Using PET-OMAD-S in UPET, I searched for the share of Cd replaced by Zn at which CdSe (zinc blende) has a density of 5.460 g/cm³, to within 0.010 g/cm³. The available runs cover 0, 25, 50, 75 and 100 % and nothing in between.

The run at 0 % comes out at 5.645 g/cm³. My first run used a setting at one end of the available range, and the value came out too high. That left only the settings on one side. I ran 25 % next, and it gave 5.607 g/cm³. Since the last step fell short, I continue to 50 % and get 5.547 g/cm³. By a linear estimate from the last two runs, the target lies near 86 %. I run the closest available setting, 75 %, and get 5.458 g/cm³. That is close enough, so no further runs were needed.